Tuning the density of VMo2Si6 (Fmmm) through the biaxial strain in the (100) plane

The aim of this part of the work was to locate the biaxial strain in the (100) plane for which the density of VMo2Si6 (Fmmm) equals 5.46 g/cm³ within a tolerance of 0.03 g/cm³. The calculations were carried out with PBE in VASP. Since runs are possible only at -1.5, 0, +1.5 and +3 %, the answer is restricted to these values.

Starting at 0 %, we obtain 5.68 g/cm³. It is known that stretching a crystal usually lowers its density. As the current result was too high, this pointed to +1.5 % as the next setting, and the run there gave 5.54 g/cm³.

From a linear estimate through the previous two runs, the target should lie at about +2.4 %. The closest setting that can be used is +3 %, and it gives 5.40 g/cm³. The target of 5.46 g/cm³ falls between the results obtained at +1.5 % and +3 %, which are neighbours among the available settings. Neither result is within the tolerance, however, and the search therefore found no setting. The closest is +3 %, which gave 5.40 g/cm³, while linear interpolation puts the crossing at about +2.4 %.